This search identifies, among 12 crystals of space group R3m, a crystal whose elastic constant C44 equals 30.80 GPa within 3.00 GPa, calculating one candidate at a time (PET-OMAD-S, UPET).

From earlier calculations, the candidates have the following volumes per atom:

| candidate | volume per atom (Å³) |
|---|---|
| Al7As5P2 | 22.16 |
| Ga3In2SbAs4 | 26.09 |
| Al3InSb4 | 30.40 |
| Hg4Te3Se | 33.17 |
| Nb3WMo3 | 16.75 |
| Al2CS | 15.31 |
| Al8SbAsP6 | 21.67 |
| In8As4P3N | 25.35 |
| GePb5C4 | 20.51 |
| YSc3Al3N7 | 10.35 |
| AlGa4N5 | 11.20 |
| Cd5Te2Se2S | 29.74 |

Among crystals of space group R3m, a larger volume per atom has mostly gone with a lower elastic constant C44 in earlier results, and this guides the search.

1. We start with Hg4Te3Se, whose elastic constant C44 comes out as 9.81 GPa.
2. The value is too low. Cd5Te2Se2S, with a smaller volume per atom (29.74 Å³), gives 12.85 GPa.
3. Since the value lies below the target, we turn to Ga3In2SbAs4, whose volume per atom is smaller at 26.09 Å³. It gives 23.86 GPa.
4. The linear estimate is a volume per atom of about 23.79 Å³. In8As4P3N, whose volume per atom is 25.35 Å³, comes nearest and gives 23.49 GPa.
5. In8As4P3N departs from the expected trend, moving away from the target. Factors beyond the volume per atom matter, and the search continues. Since the value lies below the target, we turn to Al7As5P2, whose volume per atom is smaller at 22.16 Å³. It gives 32.76 GPa.

This is the crystal sought, found after five runs.